Choosing among crystals of the CsCl type by their maximum zone-centre phonon frequencies without LO shift

We search 8 crystals of the CsCl type for a maximum zone-centre phonon frequency without LO shift of 114.81 cm⁻¹, allowing 3.00 cm⁻¹. The candidates are calculated one after another with CHGNet 0.3.0, using the chgnet package. For each candidate the mean nearest-neighbour distance is already known from earlier calculations:

| candidate | mean nearest-neighbour distance (Å) |
|---|---|
| LaZn | 3.254 |
| ScRu | 2.781 |
| CsAu | 3.820 |
| TaRu | 2.753 |
| GdZn | 3.133 |
| TiNi | 2.602 |
| TiZn | 2.727 |
| ZnAg | 2.758 |

For crystals of the CsCl type, earlier results show that mean nearest-neighbour distance and maximum zone-centre phonon frequency without LO shift mostly move in opposite directions: a larger mean nearest-neighbour distance usually means a lower maximum zone-centre phonon frequency without LO shift. The choice follows from this.

Our first choice is TaRu, and its maximum zone-centre phonon frequency without LO shift is 39.79 cm⁻¹. To bring the value up, we pick a crystal whose mean nearest-neighbour distance is smaller: TiNi, at 2.602 Å. The result is 116.16 cm⁻¹. Since this result lies within the tolerance, this crystal is the one sought.